**Finding the biaxial strain in the (0001) plane that gives KMgNiIO6 (P312) a wanted band gap**

We look for the biaxial strain in the (0001) plane that brings the band gap of KMgNiIO6 (P312) to 3.85 eV, allowing a deviation of 0.01 eV. The runs are HSEsol calculations carried out in VASP 6.6.1. All structures had been relaxed with r2SCAN before the properties were calculated with a different method. Calculations are available only at 0, +1.2, +2.4 and +3.6 %, so the answer has to be chosen from among these settings.

The search opens with a run at 0 %, which gives 3.95 eV. We started at one end of the available settings, and the value there is too high. Only the settings on the opposite side can help, so the next run uses +1.2 % and yields 3.90 eV. A linear estimate based on the last two runs gives about +2.4 %. The nearest possible setting, +2.4 %, yields 3.84 eV. That is close enough to the target, and the search is complete after three runs.